Finding the pressure that gives Na3SbO3 (I-43m) a target lattice parameter a

This section searches for the pressure at which Na3SbO3 (I-43m) has a lattice parameter a of 9.4128 Å, within 0.0200 Å. The runs use PBE in VASP. The data set covers 0, 3, 6 and 9 GPa and no intermediate settings.

A first calculation at 0 GPa yields 9.6254 Å. So far the result is too high, and pressure usually shortens the lattice parameters. This points to 3 GPa as the next setting. It gives 9.4176 Å. This is within the tolerance, so the search ends here.